## Searching crystals that contain carbon for a crystal of given bulk modulus

Which of 11 crystals that contain carbon has a bulk modulus of 96 GPa, within 10 GPa? The bulk modulus is computed one candidate at a time with MACE-MPA-0 in MACE. Previous calculations provide the formation energy for each candidate, listed below.

| candidate | formation energy (eV/atom) |
|---|---|
| Mn3In2Ru3C2 (Pmmm) | −0.01 |
| NbGaC2 (R3m) | 0.37 |
| ZrSi4Ge4C (Imm2) | 0.10 |
| Ta3AlC4 (C2/m) | −0.38 |
| TaVBe2C2 (P-6m2) | −0.29 |
| Ta2NbVC4 (P4/mmm) | −0.59 |
| HfTa3C4 (Pm-3m) | −0.77 |
| Co8CN (Fm-3m) | 0.09 |
| HfCo3C2 (P6/mmm) | −0.17 |
| SrNb3C6 (R3m) | 0.09 |
| Si8Ge7C (F-43m) | 0.14 |

Going by past results for crystals that contain carbon, those with a higher formation energy mostly show a lower bulk modulus, and the candidate is chosen accordingly.

I started with Co8CN. Its bulk modulus comes out as 200 GPa.

Too high. A higher formation energy should help, so NbGaC2 (0.37 eV/atom) comes next and yields 102 GPa.

This crystal fits, so the search stops.